## Setting the lattice parameter b of Ta2O5 (Pmmn) by adjustment of the share of Ta replaced by V

We seek the share of Ta replaced by V at which Ta2O5 (Pmmn) attains a lattice parameter b of 13.00 Å, within 0.01 Å, using SevenNet-0 calculations in SevenNet. Calculations are, however, available only at 0, 6.25, 12.5 and 25 %, so the answer must be drawn from these settings alone.

Starting at 0 %, one obtains 13.12 Å.

At the extreme setting tried first, the value came out too high. This leaves only the settings on one side of it, and of these 12.5 % is the next to be tried, yielding 13.00 Å. The result lies within the tolerance, so no further runs are needed.